I was looking for one among 10 crystals of four elements with a volume per atom of 19.163 Å³, to within 0.300 Å³. Each candidate was calculated in turn in SIESTA using LDA.

Here is the mean atomic mass for each candidate, which was known beforehand.

```
candidate           mean atomic mass (u)
InBi2BrO4 (P4/mmm)                  84.6
Co2Ni2IrSi10 (R3m)                  47.2
NbMoSeS3 (P3m1)                     60.7
In2SiSnO7 (Cm)                      44.4
Zr2HfTiO8 (C222)                    44.7
Sc2PbB2O7 (R32)                     35.9
GePbSeC (P3m1)                      92.7
CoPdTe2Se2 (P2/m)                   96.4
VMnPN (Cc)                          37.7
ZnAl2SnN4 (Pm)                      36.8
```

In earlier results for crystals of four elements, the volume per atom was mostly larger when the mean atomic mass was higher, which I used to pick the next candidate.

My first pick was VMnPN, with a result of 10.544 Å³. The result fell short, so the next pick was CoPdTe2Se2, which has a higher mean atomic mass (96.4 u). That gave 20.592 Å³. The last two points, on a straight line, pointed to a mean atomic mass of about 88.1 u. Among the remaining crystals, InBi2BrO4 with 84.6 u was closest. It gave 16.377 Å³. From a linear estimate based on the last two results, the target corresponded to a mean atomic mass of roughly 92.4 u. The closest remaining candidate was GePbSeC, at 92.7 u, which gave 19.191 Å³. The result was within the tolerance, so the search among the crystals ended here after four runs.